The Young's modulus as a search criterion across crystals that contain aluminium

Target: a Young's modulus of 111 GPa, within 10 GPa. Candidates: 11 crystals that contain aluminium. Method: LDA in Quantum ESPRESSO 7.5, one candidate per run. The formation energy of the candidates, from earlier calculations, is listed below.

```
candidate,formation energy (eV/atom)
Al4As3P (P-43m),-0.498
Al3AsP2 (I-4m2),-0.553
Sc2Al3GaN6 (P3m1),-1.571
AlInAg2Te4 (I-4),-0.233
YSc2AlN4 (P2/m),-1.899
AlRu (CsCl type),-0.636
Ba2TaAlO6 (Fm-3m),-3.419
ScAlGa2N4 (Cmmm),-1.117
Y2ScAlN4 (Cmmm),-1.754
NbAlO4 (C2/c),-3.183
AlSb (wurtzite),-0.147
```

In earlier results for crystals that contain aluminium, a lower Young's modulus mostly comes with a higher formation energy. Candidates are chosen with this in mind.

For AlRu, the first candidate, the Young's modulus is 307 GPa. This is too high, so a crystal with a higher formation energy is next: AlSb, with −0.147 eV/atom. It gives 76 GPa. The last two results suggest, by a linear estimate, a formation energy of about −0.221 eV/atom. AlInAg2Te4 is closest among those left, at −0.233 eV/atom. It yields 46 GPa. Against expectation, AlInAg2Te4 moved the result away from the target. Formation energy is only part of the picture. The search continues. Since the value is too low, we try Al3AsP2. Its formation energy of −0.553 eV/atom is lower. The result is 115 GPa. This crystal is the one sought, and the search stops.